Here I determine the biaxial strain in the (001) plane at which Sc2AlInN4 (Pmmm) reaches a density of 5.22 g/cm³, within 0.01 g/cm³, by calculation with PBE in Quantum ESPRESSO. Runs are only possible at -1.5, -0.75, 0, +0.75 and +1.5 %.

A first run at 0 % yields 5.34 g/cm³. +1.5 % is the next setting I try, because the value is too high and stretching a crystal usually lowers its density. It yields 5.22 g/cm³. This satisfies the tolerance, so no further run is needed.